At which strain along [11-20] under uniaxial stress does the band gap of MoSeS (P-6m2) reach 0.447 eV, within 0.010 eV? This is determined by calculations with rev-vdW-DF2 in VASP. Calculations can be carried out at 0, +1, +2 and +3 % and at no other settings.

The search begins at 0 %, which gives 0.666 eV.

Since the first run, at the outermost setting, came out too high, the search is confined to the settings on one side of it. The next run, at +2 %, gave 0.528 eV.

The last two runs, joined by a straight line, put the target near +3.2 %. At +3 %, the nearest available setting, 0.448 eV is obtained.

The value is within the tolerance, and the search was stopped here, after three runs.